# Biaxial strain in the (001) plane required for a target density in ScGaIn4N6 (C2/m)

This entry documents a search for the biaxial strain in the (001) plane at which ScGaIn4N6 (C2/m) attains a density of 7.55 g/cm³ (tolerance 0.01 g/cm³), using MACE-MPA-0 in MACE. Calculations are available only at the following settings: -2.4, -1.6, -0.8 and 0 %.

A first calculation at -2.4 % gives 7.60 g/cm³.

As stretching a crystal usually lowers its density, and the value obtained so far was too high, the search continued with -1.6 %. The result was 7.54 g/cm³.

This value lies within the tolerance of the target, and the search stops after two runs.

By interpolation between runs, the setting for exactly 7.55 g/cm³ is about -1.733 %.